The aim is to find the share of Sb replaced by As at which the lattice parameter b of Sn2Sb2Te4S (P-3m1) reaches 4.2785 Å, within 0.0070 Å. This is determined with rev-vdW-DF2 calculations in VASP. Runs are available at 0, 25, 50, 75 and 100 % and at no intermediate or further settings.

Starting at 50 %, the calculated value is 4.2446 Å. Because the value is too low and one point does not give the direction, the next run is at 25 %. The result is 4.2801 Å. This is sufficiently close to the target of 4.2785 Å, so the search ends after two runs. The interpolated setting that gives exactly 4.2785 Å is about 26.1 %.